Finding the biaxial strain in the (100) plane that gives FeAs (Pnma) the wanted density

At which biaxial strain in the (100) plane does the density of FeAs (Pnma) reach 8.255 g/cm³, within 0.020 g/cm³? To answer this, we ran PBEsol calculations in VASP. Keep in mind that results exist only at -1.5, -0.75, 0, +0.75 and +1.5 %.

At 0 %, the first result is 8.410 g/cm³. The value so far is too high. Since stretching a crystal usually lowers its density, the next setting to try is +0.75 %, which gives 8.335 g/cm³. A straight line through the last two runs reaches the target at about +1.55 %. The nearest available setting is +1.5 %, which gives 8.258 g/cm³. This is close enough to the target of 8.255 g/cm³, and the search ends after three runs.